The aim is the biaxial strain in the (001) plane at which TiNbSi4 (Amm2) has a density of 4.97 g/cm³, to within 0.01 g/cm³. Calculations use MACE-MPA-0 in MACE 0.3.16. Runs are restricted to -4.5, -3, -1.5 and 0 %, and the search is confined to these settings.

The first run, at 0 %, gives 4.80 g/cm³. It is known that stretching a crystal usually lowers its density. Because the current value is too low, the next run used -3 % and obtained 4.97 g/cm³. That result is within the tolerance, and the search stops after two runs.